# Searching over the biaxial strain in the (11-20) plane for a target density in SiGe (P6_3mc)

In this example we ask at which biaxial strain in the (11-20) plane the density of SiGe (P6_3mc) reaches 4.184 g/cm³, within 0.010 g/cm³. We answer the question with calculations using SCAN in GPAW 26.7.0. Only the settings -4.5, -3, -1.5 and 0 % are available for the calculations.

A first calculation is made at 0 %. The result is 3.926 g/cm³. Our result is too low, and we use what is known to decide the next step. As stretching a crystal usually lowers its density, the appropriate setting is -1.5 %. With it we obtain 4.016 g/cm³.

If we draw a straight line through the last two runs, it meets the target at roughly -4.3 %. We therefore take the nearest available setting, -4.5 %, and obtain 4.183 g/cm³. The result meets the target of 4.184 g/cm³ within the tolerance, and no further runs are needed.

All of the calculations described above are gathered below, listed in the order in which they were made.

| strain (%) | density (g/cm³) |
|---|---|
| 0 | 3.926 |
| -1.5 | 4.016 |
| -4.5 | 4.183 |